Which of these 10 crystals that contain aluminium has an elastic constant C33 of 333.89 GPa? We accept anything within 10.00 GPa and check candidates one by one with r2SCAN calculations in the unnamed code.

Each candidate's mean nearest-neighbour distance is already known from earlier calculations, and the table collects them:

```
candidate           mean nearest-neighbour distance (Å)
Al3Ga3SbAs5 (P3m1)                                 2.47
TaAlNiCu (P4mm)                                    2.53
TiAlCu (I4mm)                                      2.59
Al3W2 (I4/mmm)                                     2.64
AlGaCu2O4 (P-3m1)                                  1.88
AlIn3N4 (R-3m)                                     2.24
Al5GaAs3N3 (P3m1)                                  2.06
HfTa3Al2C2 (P3m1)                                  2.36
TiAl2W3C2 (P3m1)                                   2.27
TaAlO4 (I4_1/amd)                                  1.77
```

Earlier results for crystals that contain aluminium show that those with a larger mean nearest-neighbour distance mostly have a lower elastic constant C33, and we use this to guide the choice.

First up is AlGaCu2O4, with an elastic constant C33 of 556.99 GPa. Too high. HfTa3Al2C2, whose mean nearest-neighbour distance is 2.36 Å, is larger in mean nearest-neighbour distance and gives 330.79 GPa. That settles it: this is the crystal we were looking for, found after two runs.